Problem: which of 11 crystals that contain lanthanum has a band gap of 5.8 eV within 0.2 eV? The band gap is calculated one candidate at a time with PBE in VASP 6.6.1.

For every candidate the mean atomic mass is available in advance:

| candidate | mean atomic mass (u) |
|---|---|
| K2La2ZrSn3O12 (I4mm) | 49.77 |
| LaNi5 (P6/mmm) | 72.06 |
| NaLaZrHfO6 (I-4) | 52.76 |
| LaYSc2O6 (Pm) | 41.37 |
| KSrLaWO6 (F-43m) | 54.55 |
| LaLuSe3 (P2_1/m) | 110.16 |
| BaLaSn2O6 (R32) | 60.97 |
| La2Te2BrCl (Pmc2_1) | 108.06 |
| La3ScO6 (Cm) | 55.77 |
| LaF3 (P6_3/mmc) | 48.98 |
| La7Pt3 (P6_3mc) | 155.76 |

Earlier results for crystals that contain lanthanum show that those with a higher mean atomic mass mostly have a smaller band gap. This guides the choice of the next candidate. The first candidate is La2Te2BrCl, with a band gap of 0.8 eV. Since the value lies below the target, LaF3 is chosen for its lower mean atomic mass of 48.98 u. It yields 5.9 eV. This is the crystal sought. The search is complete after two runs.